## Among sheets that contain chlorine, a crystal with the wanted ionisation energy

Which of these 12 sheets that contain chlorine has an ionisation energy of 7.65 eV, to within 0.10 eV? We work through them one at a time with rev-vdW-DF2 in Quantum ESPRESSO.

For each candidate, the band gap is known from earlier calculations and is given in the following table.

```
candidate          form  band gap (eV)
AgPb4ClO4      2 layers          2.595
CdCl2          3 layers          3.465
SnPbCl2O2      2 layers          2.069
CaCl2      single layer          5.743
CdSnCl4        2 layers          2.915
ZnCl2          3 layers          4.134
MgCl2      single layer          5.937
Cd3Br4Cl2      2 layers          3.030
CdSiCl6    single layer          3.712
GeSnPCl    single layer          1.123
CoIrCl6        2 layers          0.956
ZnGeCl6        2 layers          2.311
```

For sheets that contain chlorine, earlier results show an ionisation energy that is mostly higher where the band gap is larger. We let this guide which candidate to try.

1. For SnPbCl2O2, the first candidate, the ionisation energy is 7.18 eV.
2. Too low. The next candidate is CdSnCl4, with a larger band gap of 2.915 eV, and it gives 6.97 eV.
3. With CdSnCl4 we went further from the target instead of closer. The band gap clearly does not decide everything, but we continue. Since we fell short, we look for a larger band gap. ZnCl2, at 4.134 eV, gives 7.95 eV.
4. From the two latest results, a straight line gives a band gap of roughly 3.761 eV. Among those left, CdSiCl6 is nearest with 3.712 eV, and its result is 7.70 eV.

This is close enough to the target of 7.65 eV, and the search ends with this crystal after four runs.